## Selecting one of the films with (010) faces by its ionisation energy

I looked for a crystal among 11 films with (010) faces with an ionisation energy of 5.21 eV, within 0.10 eV, calculating the ionisation energy for one candidate at a time with HSE06@PBE in GPAW. The crystal structures had been relaxed with r2SCAN before these calculations. The band gap of each candidate is known from earlier calculations and is listed below.

| candidate | crystal structure | film | band gap (eV) |
|---|---|---|---|
| HgP4(010) | P2_1/c | 15.6 Å | 1.062 |
| K4HfCS6(010) | Imm2 | 17.0 Å | 2.719 |
| KCSN(010) | Pbcm | 6.6 Å | 5.452 |
| AlGaInP3(010) | Cm | 7.9 Å | 2.112 |
| KClO3(010) | P2_1/m | 14.0 Å | 6.848 |
| In3AsP2(010) | Imm2 | 12.6 Å | 1.348 |
| LiInSe2(010) | Pna2_1 | 12.6 Å | 2.722 |
| CaLiN(010) | Pnma | 5.4 Å | 1.490 |
| GeSnTe2(010) | Cm | 10.7 Å | 0.935 |
| BaSnS2(010) | P2_1/c | 12.5 Å | 2.649 |
| Al2In3As3P2(010) | Cm | 8.3 Å | 1.913 |

Earlier results for films with (010) faces show that those with a larger band gap mostly have a higher ionisation energy. I used this to guide the choice of the next candidate. The ionisation energy of LiInSe2(010), the first candidate, is 6.63 eV. The value is above the target. Moving to a smaller band gap, I calculated GeSnTe2(010), whose band gap is 0.935 eV, and found 4.93 eV. Linearly, the last two results suggest a band gap of roughly 1.229 eV. The nearest remaining candidate, In3AsP2(010) (1.348 eV), gives 5.40 eV. From a linear estimate based on the last two results, the target corresponds to a band gap near 1.181 eV. The closest remaining candidate is HgP4(010), with 1.062 eV. Its result is 5.25 eV. The search therefore ends here, with this crystal as the one sought.